At what pressure does the mean nearest-neighbour distance of ZnTe (wurtzite) reach 2.591 Å, to within 0.004 Å? We answer this with calculations using bond-order in LAMMPS. Only the settings 0, 1.5, 3 and 6 GPa are open to calculation, and no values in between can be tried.

The first run, at 0 GPa, gives 2.611 Å. So far the value is too high. Physics gives a clear hint here: pressure usually brings the atoms closer together. Following that hint, we move to 1.5 GPa and obtain 2.590 Å. This is within the tolerance, and the search ends here after two runs. An exact value of 2.591 Å would lie, by interpolation, at about 1.43 GPa.